Target: a band gap of 0.55 eV, within 0.07 eV, for one of 12 crystals of 5 elements. Calculations are done one at a time with r2SCAN+SOC in the unnamed plane-wave code.

Listed here: formation energy for every candidate, taken from earlier calculations.

```
candidate      structure  formation energy (eV/atom)
Sr4Sn2BiSbP4        I4mm                       −0.84
ZnAg2SiSe2S2          C2                       −0.52
LiCuHgPbTe4          I-4                       −0.34
ZnCu2SiSeS3           Cm                       −0.64
MgCuAgSiSe4          I-4                       −0.62
ZnCu2PbSe2S2        Fmm2                       −0.43
Li2ZnSiSe2S2          C2                       −1.07
CaCu2SiSeS3           Cm                       −0.97
Ti2V2Si4As3P        I4mm                       −0.56
ZnAu2SiSe2S2          C2                       −0.35
Zn3In3As2PTe3         Cm                       −0.46
Nb2V2Si4As3P        I4mm                       −0.55
```

Earlier results for crystals of 5 elements show that those with a higher formation energy mostly have a smaller band gap. This guides the choice. First candidate: LiCuHgPbTe4, with a band gap of 0.00 eV. The result lies below the target. The next candidate therefore has a lower formation energy: Zn3In3As2PTe3, at −0.46 eV/atom, which gives 0.53 eV. This crystal fits the target, and the search ends after two runs.